Matching the volume per atom of AlBP2 (P-4m2) to a target value through the biaxial strain in the (110) plane

At which biaxial strain in the (110) plane does the volume per atom of AlBP2 (P-4m2) come to 15.755 Å³, within 0.020 Å³? This is determined with PET-OMat-S in UPET 0.3.1. Calculations are available for -2.25, -1.5, -0.75 and 0 % only.

At 0 %, the first run yields 16.043 Å³. So far the value is too high. -0.75 % is tried next, since stretching a crystal usually gives it more volume. It gives 15.906 Å³. A linear estimate from the last two runs places the target at about -1.58 %, so the nearest available setting, -1.5 %, is used. It gives 15.766 Å³. This is within the tolerance, and the search is ended.

The runs are summarised in the following table, in the order in which they were carried out.

| strain (%) | volume per atom (Å³) |
|---|---|
| 0 | 16.043 |
| -0.75 | 15.906 |
| -1.5 | 15.766 |